# Screening the minimum direct gap of crystals that contain aluminium

The search covers 13 crystals that contain aluminium, looking for a minimum direct gap of 1.56 eV with a tolerance of 0.09 eV. Each candidate is calculated separately with revPBE+D3(BJ) in CP2K. The calculations rest on structures relaxed earlier with PBE.

Known values of mean atomic mass for the candidates are as follows.

| candidate | structure | mean atomic mass (u) |
|---|---|---|
| AlCuS2 | I-42d | 39 |
| Al2GaIn2P5 | R3m | 51 |
| InAlN2 | P3m1 | 42 |
| AlGaIn3N5 | Cm | 51 |
| AlInAsP | Pmm2 | 62 |
| AlGaIn2P4 | Cm | 56 |
| AlGaIn3P5 | Cm | 60 |
| AlH3 | R-3c | 8 |
| Al2GaN3 | P6_3mc | 28 |
| AlGa2InO6 | Cm | 38 |
| AlGa3O6 | Cm | 33 |
| AlGaIn2N4 | Cm | 48 |
| AlGaO3 | R-3 | 29 |

Earlier results for crystals that contain aluminium show that those with a higher mean atomic mass mostly have a smaller minimum direct gap, and this guides the choice of candidates.

First, AlGaIn2P4 is calculated, giving a minimum direct gap of 1.03 eV. The value is too low, which points to a lower mean atomic mass. The next candidate, AlGaIn2N4 at 48 u, gives 0.81 eV. With AlGaIn2N4, the result moved the wrong way, a sign that the mean atomic mass does not determine everything. The search proceeds nonetheless. With the result below the target, the search moves to a lower mean atomic mass and takes AlGa2InO6 (38 u), which gives 2.20 eV. From a linear estimate, the target should correspond to a mean atomic mass of about 43 u. Next is InAlN2, whose mean atomic mass of 42 u is nearest to that, giving 0.98 eV. A straight line through the last two results puts the target at a mean atomic mass of about 40 u. Of the remaining candidates, AlCuS2 comes nearest with 39 u and gives 1.58 eV. This crystal is the one sought, which ends the search after five runs.